The question is which of 14 point defects in crystals that contain silicon has a substitution energy of 6.6 eV. A tolerance of 0.3 eV is allowed. Each candidate is calculated one at a time with PBEsol in VASP.

The change in volume per atom of every candidate is known from earlier calculations. It is shown below.

```
candidate    crystal structure                                                             defect  change in volume (%)
WSi2                    I4/mmm  Nb-doped, +2% biaxial strain in the (001) plane, cell of 27 atoms                 0.518
CaSi2                     R-3m                                          Y-doped, cell of 36 atoms                -0.693
Ti8Si7Ge                  Fmmm                                         Ga-doped, cell of 32 atoms                 0.470
MgSiN2                    R-3m                                         Au-doped, cell of 28 atoms                 3.801
Nb4NiSi                 P4/mcc                                         Pt-doped, cell of 24 atoms                 1.737
Mg8SiGe3                 Pm-3m                                         Bi-doped, cell of 24 atoms                 3.046
SiSn2C                   P-4m2                                         Ga-doped, cell of 32 atoms                -1.689
ZnCu2SiSe4                 I-4                                         Sb-doped, cell of 32 atoms                 2.891
NbSiC2                    P3m1                                         Zr-doped, cell of 32 atoms                 0.986
Si3Ge3N8                    P3                                         Ga-doped, cell of 28 atoms                 0.787
Si11Ge5                     Pm                                         Sb-doped, cell of 32 atoms                 1.116
HfSiC2                     R3m                                         Al-doped, cell of 28 atoms                 1.015
Si3Bi2O9                P6_3/m                                          H-doped, cell of 28 atoms                 0.798
Ti3Co3SiGe2                P-6                                         Pb-doped, cell of 27 atoms                 3.175
```

We limit the rule to point defects in crystals that contain silicon. For these, earlier results show that a larger change in volume per atom mostly means a higher substitution energy. The next candidate is chosen accordingly. The first candidate is Nb-doped WSi2. Its substitution energy comes out as -0.5 eV. The result lies below the target. So we move to a larger change in volume per atom. Au-doped MgSiN2, with 3.801 %, gives 6.7 eV. The result meets 6.6 eV. So this crystal is the answer.